The goal is a crystal with a band gap of 2.88 eV, within 0.10 eV, from a pool of 10 crystals of space group Amm2. Calculations with PBEsol+U, run in SIESTA, check the candidates one by one. The structures themselves come from an earlier relaxation with PBE.

We already have the mean atomic mass of each crystal, as listed here.

```
candidate  mean atomic mass (u)
Li8TiGeO8                 16.89
MgFeS2O8                  22.69
ZrHf2TiO8                 52.01
ZrHf2GeO8                 54.07
Li8SiGeO8                 15.79
La3ScO6                   55.77
La3AlO6                   53.97
ZrHf2SiO8                 50.36
Li8GePbO8                 25.74
ZrHf2MoO8                 56.01
```

Earlier results for crystals of space group Amm2 show that those with a higher mean atomic mass mostly have a smaller band gap. This guides the choice of the next candidate. We begin with Li8GePbO8. Its band gap comes out as 1.90 eV. The result lies below the target. We move to a crystal with a lower mean atomic mass, Li8SiGeO8 (15.79 u), and get 4.32 eV. A linear estimate from the last two results points to a mean atomic mass near 21.71 u. The closest remaining candidate is MgFeS2O8, with 22.69 u, and its result is 2.83 eV. This is the crystal the search was looking for, found after three runs.